Which of 13 crystals of 5 elements has a band gap of 0.438 eV, within 0.100 eV? The band gap is calculated with r2SCAN+D4 in VASP, one candidate at a time. Values of volume per atom for all candidates are available from previous calculations:

```json
[
  {"candidate": "AlGaIn2As2P2", "structure": "Pmm2", "volume per atom (Å³)": 23.9},
  {"candidate": "MgCdHg2Te3S", "structure": "Pm", "volume per atom (Å³)": 31.9},
  {"candidate": "RbCdCO3F", "structure": "P-6m2", "volume per atom (Å³)": 14.5},
  {"candidate": "Li4H4SeSO10", "structure": "P1", "volume per atom (Å³)": 10.4},
  {"candidate": "GaSb3Te2Se2S2", "structure": "Cm", "volume per atom (Å³)": 27.6},
  {"candidate": "ZnCd2HgSe2S2", "structure": "R3m", "volume per atom (Å³)": 25.5},
  {"candidate": "BaLiLaTeO6", "structure": "F-43m", "volume per atom (Å³)": 12.7},
  {"candidate": "AlGaIn2Te2Se2", "structure": "Pm", "volume per atom (Å³)": 30.4},
  {"candidate": "BaLaAgTeO6", "structure": "F-43m", "volume per atom (Å³)": 14.5},
  {"candidate": "BaNaLaTeO6", "structure": "F-43m", "volume per atom (Å³)": 13.5},
  {"candidate": "KCdCO3F", "structure": "P-6m2", "volume per atom (Å³)": 13.9},
  {"candidate": "NaCdCO3F", "structure": "P-6m2", "volume per atom (Å³)": 13.0},
  {"candidate": "CsCdCO3F", "structure": "P-6m2", "volume per atom (Å³)": 15.7}
]
```

The choice of candidates follows a trend seen in earlier results for crystals of 5 elements, where a larger volume per atom mostly goes with a smaller band gap.

Candidate 1 is Li4H4SeSO10, and the result is 5.162 eV. Too high. Moving to a larger volume per atom, the next candidate is MgCdHg2Te3S (31.9 Å³), with a result of 0.447 eV. This lies inside the tolerance, which identifies this crystal as the one sought.